Here the question is at what pressure the density of states at the Fermi level of FeCoNi (I4mm) comes to 1.245 states/eV per atom within 0.004 states/eV per atom, and it is answered by PBEsol calculations run in FLEUR. Prior to computing the properties, each structure was relaxed with PBE. Only the settings 0, 4, 8, 12 and 16 GPa were accessible in the calculations.

The search begins at 16 GPa, where the result is 1.172 states/eV per atom. Here the opening run sat at a limit of the range and came out too low. The search therefore turns to the remaining side, where 12 GPa gives 1.192 states/eV per atom. A linear estimate from the last two points puts the target near 1.4 GPa, so the next run is at 0 GPa, the closest available setting. It yields 1.254 states/eV per atom.

With the target enclosed by the values at 0 GPa and 12 GPa, an intermediate setting, 8 GPa, is chosen, yielding 1.223 states/eV per atom. Next, 4 GPa is chosen as the available setting nearest to 2.3 GPa, where a straight line through the last two results meets the target. It gives 1.245 states/eV per atom. That is close enough to 1.245 states/eV per atom, and the search concludes after five runs.